### Identifying a crystal with the required band gap from among crystals of space group Pmn2_1

Which of 15 crystals of space group Pmn2_1 has a band gap of 1.013 eV, within 0.040 eV? Candidates are calculated one by one, using LDA in GPAW. Relaxed structures from PBE+D3(BJ) served as the starting point for these calculations.

The following table gives the known mean atomic mass for every candidate.

```
candidate  mean atomic mass (u)
W2TeS3                       99
VInSe4                       80
WMoTe2Se2                   115
W2TeSe3                     122
Sb4Se5S                      91
HfMoTe4                     131
WSe2                        114
TiMoTe4                     109
ZrMoTe4                     116
As2SeSI2                     86
WMoTeS3                      84
WTe2                        146
AgSbBr2F2                    71
Mo2SeS3                      61
W2SeS3                       90
```

Among crystals of space group Pmn2_1, a higher mean atomic mass has generally gone with a smaller band gap in earlier results, and the search is steered accordingly.

The first candidate is W2TeSe3, with a band gap of 0.796 eV.

Next comes WSe2, chosen for its lower mean atomic mass of 114 u because the last result was too low, and it yields 0.000 eV.

WSe2 went the wrong way, against the expected trend. Evidently the mean atomic mass does not decide the matter alone. Next comes AgSbBr2F2, chosen for its lower mean atomic mass of 71 u because the last result was too low, and it yields 1.742 eV.

From the last two results, a linear estimate puts the target at a mean atomic mass of roughly 89 u. Among those left, W2SeS3 is nearest with 90 u. It yielded 0.810 eV.

The straight line through the two latest results meets the target at a mean atomic mass of about 86 u. Among the remaining crystals As2SeSI2, with 86 u, is closest, and its result is 1.025 eV.

That matches the target of 1.013 eV, so this is the crystal being looked for.